Out of 12 films with (001) faces, we want the one with an ionisation energy of 7.19 eV, within 0.10 eV. Candidates are calculated in turn with HSE06, using the unnamed code. The atoms sit where a prior PBEsol relaxation put them.

Earlier calculations give the band gap of each candidate. The table below lists them.

| candidate | crystal structure | film | band gap (eV) |
|---|---|---|---|
| GdNbO4(001) | I4_1/a | 11.0 Å | 5.3 |
| Sr2NF(001) | – | 13 Å, F at the surface | 1.7 |
| Ba2CuP2O8(001) | – | 13 Å, O at the surface | 3.7 |
| Rh4SbAs3Te4(001) | – | 12 Å, Sb at the surface | 0.6 |
| Ti2SO3(001) | – | 9 Å, S at the surface | 3.2 |
| LuGaO3(001) | C2/m | 6.0 Å | 3.6 |
| MgTaNbO6(001) | P-42_1m | 9.2 Å | 3.3 |
| Rh4As3PTe4(001) | – | 12 Å, P at the surface | 0.5 |
| TiO2(001) | I4_1/amd | 7.2 Å | 3.0 |
| ZrTiO4(001) | P2/c | 12.7 Å | 3.8 |
| Si(001) | Cmcm | 12.7 Å, H-capped | 1.2 |
| Ba2CuP2S2O6(001) | – | 13 Å, S at the surface | 1.3 |

In earlier results for films with (001) faces, the ionisation energy was mostly higher where the band gap was larger. This tells us which candidate to try next.

First up is Rh4As3PTe4(001), which gives 5.11 eV. Since that is too low, we choose TiO2(001), with a larger band gap of 3.0 eV, and obtain 7.15 eV. The search stops with this crystal, since it is the one we were looking for.